I looked for the thickness of a film with (101) faces that gives BaSrH4 (P4/mmm) a minimum direct gap of 2.72 eV, allowing 0.06 eV either way. The calculations use PBE in GPAW. The available runs cover 3.5, 7.1, 10.6 and 14.1 Å and nothing in between.

At 7.1 Å the result is 2.14 eV. The result lies below the target. I do not yet know which way to go, so I try 10.6 Å, which gives 1.68 eV.

Wrong direction. At 3.5 Å, on the other side, the result is 2.69 eV. That meets the target: at 3.5 Å the value is 2.69 eV, reached after three runs.

Each run discussed in this entry appears in the following table, in the order it was made.

```
thickness (Å)  minimum direct gap (eV)
7.1                               2.14
10.6                              1.68
3.5                               2.69
```